Our goal: tune the biaxial strain in the (001) plane until the volume per atom of Hf2Ge (I4/mcm) comes to 18.98 Å³, to within 0.03 Å³. Each run is an r2SCAN calculation done in the unnamed code. Keep in mind that runs are possible only at -0.75, 0, +0.75 and +1.5 %, and at no other setting.

The first run is at 0 %, and it gives 19.20 Å³. The value so far is too high. We know that stretching a crystal usually gives it more volume, so the next setting should be on the side this points to. That is -0.75 %, and it gives 18.99 Å³. That is within the tolerance, and the search stops after two runs.